**Finding the pressure that gives GaInAs2 (P-4m2) a set lattice parameter a**

At which pressure does the lattice parameter a of GaInAs2 (P-4m2) come to 4.1264 Å, within 0.0060 Å? We find out with PBEsol in GPAW. The runs exist for 0, 1.5, 3, 4.5 and 6 GPa, and for no other settings.

Run one uses 0 GPa and yields 4.1548 Å. Our current result is too high. Because pressure usually shortens the lattice parameters, we choose 1.5 GPa next. That run gives 4.1232 Å.

The result is within the tolerance, so no further run is needed. Interpolation between the runs puts exactly 4.1264 Å at about 1.35 GPa.